The aim is to find the share of Zn replaced by Mg at which Zn3CdSe2S2 (Cmm2) has a formation energy of -0.81 eV/atom, to within 0.02 eV/atom. The runs use PBEsol in VASP. The settings available for the runs are 0, 33.3, 66.7 and 100 %, and no others.

First setting: 100 %. Result: -1.13 eV/atom.

The value from the first run, made at the extreme setting, is too low. With only one direction left, we take 33.3 % next. The result is -0.82 eV/atom. That is within the tolerance, and the search ends after two runs.